### Screening films with (0001) faces by ionisation energy

Which of 8 films with (0001) faces has an ionisation energy of 6.61 eV, within 0.10 eV? The ionisation energy is calculated with r2SCAN in GPAW for one candidate at a time. Earlier calculations give the band gap of each candidate, as listed below.

| candidate | crystal structure | film | band gap (eV) |
|---|---|---|---|
| B6P(0001) | R-3m | 7.9 Å | 1.456 |
| SnO2(0001) | P3_221 | 8.3 Å | 2.343 |
| Sn(0001) | P6_3/mmc | 15.1 Å, H-capped | 0.180 |
| Na3Sb(0001) | P6_3/mmc | 9.5 Å | 1.046 |
| Sr3CrN3(0001) | P6_3/m | 5.2 Å | 0.496 |
| GaAs(0001) | R-3m | 6.7 Å | 1.106 |
| HfC(0001) | P6_3/mmc | 11.6 Å | 0.521 |
| SiGe(0001) | P-6m2 | 19.3 Å, H-capped | 0.769 |

Since earlier results for films with (0001) faces mostly pair a larger band gap with a higher ionisation energy, the candidates are chosen accordingly.

The search starts with Sn(0001), which gives 4.58 eV.

To raise the value, a crystal with a larger band gap is needed. B6P(0001), with 1.456 eV, gives 5.70 eV.

A straight line through the last two results suggests a band gap near 2.493 eV. SnO2(0001), at 2.343 eV, is the nearest remaining candidate and yields 7.69 eV.

Taken together, the results and the rule that guided the search place the wanted crystal at a band gap between 1.456 eV and 2.343 eV. None of the candidates not yet computed falls in this interval, so the search ends without a match. The closest result is that of B6P(0001), at 5.70 eV.